We require the biaxial strain in the (0001) plane that brings the density of Cr5Te8 (P-3m1) to 6.32 g/cm³ (tolerance 0.01 g/cm³). Runs were made with Quantum ESPRESSO at the PBE level. Runs are limited to -2, -1, 0, +1 and +2 %, and no intermediate settings are available.

A first calculation at -2 % yields 6.50 g/cm³. It is known that stretching a crystal usually lowers its density. As the present value is too high, the next run uses -1 %, which returns 6.44 g/cm³. Drawing a straight line through the two most recent results puts the target near +1.0 %. At +1 %, the closest available setting, the result is 6.33 g/cm³. This is within tolerance of the target, so the search ends after three runs.

The table below lists each run in turn, from first to last.

```
strain (%)  density (g/cm³)
-2                     6.50
-1                     6.44
1                      6.33
```